Among 15 crystals of four elements, the task is to find one with a band gap of 1.6 eV, within 0.2 eV. The band gap is calculated with LAK in VASP, one candidate at a time. Structural relaxation was done in advance with PBE, and these calculations start from the relaxed structures. Below is a table of the candidates and their known mean atomic mass.

| candidate | mean atomic mass (u) |
|---|---|
| SrZr3Pb2O9 (P4/mmm) | 61 |
| CdPbSeS (P4/mmm) | 108 |
| Mn2NiAuBi2 (R3m) | 131 |
| Sc2AlGaN4 (Pm) | 30 |
| Zn2SiSnN4 (Pc) | 42 |
| Mg2HfGeO6 (R3) | 40 |
| Zr2SiGeO8 (I-4) | 34 |
| Ti2SnPb3O9 (P4/mmm) | 65 |
| GaIn2SbN2 (P3m1) | 75 |
| SrCaCu2Se4 (P4/mmm) | 71 |
| ScAlBi2O6 (R3) | 59 |
| BaSrZr2O6 (Pmma) | 50 |
| AlGaIn2N4 (Aem2) | 48 |
| KLiCu2Te2 (P-3m1) | 71 |
| BaSrRu2O6 (Imm2) | 52 |

In earlier results for crystals of four elements, the mean atomic mass and the band gap mostly move in opposite directions, so that a higher mean atomic mass tends to mean a smaller band gap. The candidates are picked with this in mind.

A first calculation for SrCaCu2Se4 gives a band gap of 0.0 eV.

Since the value is too low, the next choice is AlGaIn2N4, with a lower mean atomic mass of 48 u. The result is 1.5 eV.

With this result, the search for a crystal near 1.6 eV is complete.